## Matching a wanted bulk modulus within crystals of space group C2/m that contain sulfur

This search runs through 9 crystals of space group C2/m that contain sulfur one by one. It stops at a bulk modulus of 49 GPa, within 2 GPa. All calculations use SevenNet-0 in SevenNet. The formation energy of every candidate is known from earlier calculations. It is listed below.

```
candidate    formation energy (eV/atom)
AlGaS3                           −0.835
Ta2SO4                           −2.327
Mn2TeS                           −0.239
MnBiS2Cl                         −0.663
Sn2Te2SeS                        −0.248
Li2VFeS4                         −0.894
Mg4Te2SeS                        −1.021
La8TeSe2SO8                      −3.099
MgTi2Se2S2                       −1.300
```

Among crystals of space group C2/m that contain sulfur, a higher formation energy mostly goes with a lower bulk modulus. Earlier results show this. The choice of candidate follows it.

The search starts with MgTi2Se2S2. The result is 61 GPa.

The value lies above the target. A candidate with a higher formation energy is needed. Li2VFeS4, at −0.894 eV/atom, gives 49 GPa.

This crystal meets the target of 49 GPa. The search stops.